Our goal is a bulk modulus of 34.1 GPa, within 6.0 GPa, among 11 crystals of space group Pm. We compute the bulk modulus of one candidate after another with MACE-MPA-0+D3(BJ) in MACE. We already know the mean nearest-neighbour distance of each candidate from previous calculations. The values are as follows.

```
candidate      mean nearest-neighbour distance (Å)
HfZnAl2N4                                     1.92
Al2Ga2Sb3P                                    2.51
Ga2In2As3N                                    2.29
Al3GaIn4As2P6                                 2.44
Cs3RbAs4O8                                    2.07
SiGeSnN4                                      1.85
Ga5InAs3P3                                    2.40
Sb4Te2SeS3                                    2.66
Al5Ga3In2N10                                  2.08
Hf3Si3N8                                      1.81
Mg2Zn5CdO8                                    1.99
```

For crystals of space group Pm, earlier results link a larger mean nearest-neighbour distance to a lower bulk modulus in most cases. We let this steer the search. The first candidate is Al3GaIn4As2P6. It gives 78.3 GPa. That is too high, so we turn to a crystal with a larger mean nearest-neighbour distance: Sb4Te2SeS3, with 2.66 Å. It gives 25.7 GPa. We fit a straight line to the last two results and read off a mean nearest-neighbour distance of about 2.62 Å. Next is Al2Ga2Sb3P, whose mean nearest-neighbour distance of 2.51 Å is closest. It gives 62.6 GPa. The three runs do not produce a match. We expect the wanted crystal to have a mean nearest-neighbour distance between 2.51 Å and 2.66 Å, based on the results so far and the guiding rule, yet no untried candidate falls between these values. The closest result remains 25.7 GPa, for Sb4Te2SeS3.